The share of Ga replaced by Al needed for a target band gap in GaAs (zinc blende)

We want the share of Ga replaced by Al at which GaAs (zinc blende) has a band gap of 0.996 eV, to within 0.030 eV. To find it we run PBEsol in GPAW at several settings. The setup allows runs at 0, 25, 50, 75 and 100 % and at nothing in between.

A first calculation at 0 % yields 0.380 eV. The first run sat at one end of the available range and came out too low, so only settings on one side remain. The next run uses 25 % and gives 0.722 eV. A linear estimate from the last two runs points to about 45 %. We run at the closest available setting, 50 %, and get 0.994 eV. That meets the target of 0.996 eV within the tolerance, so no further runs are needed.

The runs described above are listed below in the order in which they were made.

| share replaced (%) | band gap (eV) |
|---|---|
| 0 | 0.380 |
| 25 | 0.722 |
| 50 | 0.994 |